## Determination of the thickness of a film with (001) faces at which LiAlO2 (P4_12_12) attains a specified band gap

For LiAlO2 (P4_12_12), the thickness of a film with (001) faces is to be found at which the band gap equals 3.87 eV within 0.01 eV. Runs are made with PBEsol in the unnamed plane-wave code. Runs are limited to the following settings: 4.7, 7.8, 11 and 14.1 Å.

The initial run is carried out at 4.7 Å and gives 3.53 eV. The first run was made at an extreme of the available settings, and the value obtained was too low. Only the settings on one side therefore remain, and 11 Å is taken next. It gives 3.87 eV. The target of 3.87 eV is thus reached within the tolerance, and the search ends here.